Using r2SCAN in VASP 6.6.1, we calculate the effective hole mass of 9 crystals that contain scandium one after the other until one of them comes within 0.03 mₑ of 2.02 mₑ.

Earlier calculations provide the band gap of every candidate, as summarized in the following table.

```
candidate,structure,band gap (eV)
Y3Sc2AlN6,P3m1,0.57
ScAl3N4,P-43m,3.73
ScAlIn2N4,C2/m,2.02
YSc5N6,Pmmm,0.36
Sc5In3N8,P3m1,1.25
Sc2Al3GaN6,Amm2,2.09
ScTaSn2O6,Fm-3m,2.22
MgSc2O4,R3m,3.34
Y2ScAlN4,I4/mmm,0.83
```

Earlier results suggest a useful rule for crystals that contain scandium: those with a larger band gap mostly have a larger effective hole mass. The search followed this rule. For ScTaSn2O6, the first candidate, the calculated effective hole mass is 0.41 mₑ. The last result falls short, so we go to ScAl3N4, where the band gap is larger (3.73 eV). The calculation gives 2.01 mₑ. This is within the tolerance of the target value, so this crystal is the one we wanted and no further candidates need to be checked.